# Using biaxial strain in the (10-10) plane to steer ZnHgSeS (P3m1) toward a chosen volume per atom

We look for the biaxial strain in the (10-10) plane that brings the volume per atom of ZnHgSeS (P3m1) to 23.810 Å³, within 0.060 Å³, calculating each setting with HSE06 in VASP 6.6.1. Only the settings -4.5, -3, -1.5 and 0 % are available, so the search is limited to these values.

The search opens with a run at 0 %, which gives 24.541 Å³. Because stretching a crystal usually gives it more volume and the current value is too high, the next setting to try is -3 %. This yields 23.800 Å³. The result matches the target within the tolerance, so we stop here.